**Crystals of space group P-3m1 that contain sulfur screened for a target density**

Which of the 11 crystals of space group P-3m1 that contain sulfur reaches a density of 7.5 g/cm³, within 0.1 g/cm³? The candidates are calculated in turn with PBE, using VASP. Each candidate's mean atomic mass is available beforehand and is shown in the table.

| candidate | mean atomic mass (u) |
|---|---|
| Ti3CrFe4S8 | 42 |
| Nb2BiAsS4 | 75 |
| GeSn2S3 | 68 |
| Pb3SeS2 | 127 |
| NaVS2 | 35 |
| MnPtS2 | 79 |
| Nb2BiPS4 | 69 |
| GePb2S3 | 97 |
| Pb6SeS5 | 124 |
| Nb2BiSbS4 | 81 |
| Nb2InAsS4 | 63 |

The choice is guided by earlier results for crystals of space group P-3m1 that contain sulfur, which show that those with a higher mean atomic mass mostly have a higher density.

The first candidate is Nb2BiSbS4, and its density comes out as 6.2 g/cm³.

Too low. We move to a higher mean atomic mass and take Pb6SeS5, whose mean atomic mass is 124 u. The result is 7.4 g/cm³.

With this value the target of 7.5 g/cm³ is met within the tolerance, and this crystal is taken as the one sought.